Among 9 crystals of three elements, we look for one whose refractive index is 2.05, to within 0.02. Each candidate is calculated separately with r2SCAN, using the unnamed plane-wave code. For reference, we list the minimum direct gap of each candidate. These values come from earlier calculations.

\begin{tabular}{lr}
\hline
candidate & minimum direct gap (eV) \\
\hline
Na3SbSe4 (I-43m) & 1.439 \\
YCuO2 (P6\_3/mmc) & 3.018 \\
Al5In3N8 (Pm) & 2.058 \\
MgZn4O5 (C2/m) & 2.412 \\
Al2GeSe (I-42d) & 1.729 \\
SiCN2 (Pmn2\_1) & 2.671 \\
NbGaO4 (C2/m) & 4.303 \\
ThLi2N2 (P-3) & 2.760 \\
ThTi2O6 (C2/c) & 3.795 \\
\hline
\end{tabular}

Among crystals of three elements, a larger minimum direct gap has mostly gone together with a lower refractive index in earlier results. This helps us decide which candidate to try next.

We begin with Al5In3N8, which gives 2.27. Since the value is too high, the next candidate should have a larger minimum direct gap. We take ThLi2N2, with 2.760 eV, which gives 2.51. For ThLi2N2, the value went the wrong way, contrary to the rule of thumb. The minimum direct gap evidently does not decide everything, and the search goes on. We are above the target, and a crystal with a larger minimum direct gap comes next: NbGaO4, at 4.303 eV. Its result is 2.05. This crystal is the one we were looking for, so the search ends here.